The aim was to find the pressure that brings the c-axis product of resistivity and mean free path of Ti (hcp) to 10.016 ×10⁻¹⁶ Ω m², within 0.050 ×10⁻¹⁶ Ω m². The calculations used r2SCAN in the unnamed code. The calculations are limited to 0, 3, 6, 9 and 12 GPa.

The first run, at 0 GPa, gave 10.481 ×10⁻¹⁶ Ω m². The search began at an extreme setting. That run gave a value above the target. All remaining candidates therefore lie on one side. The next run, at 6 GPa, gives 10.030 ×10⁻¹⁶ Ω m². This lies within the tolerance of the target value. No further runs are needed.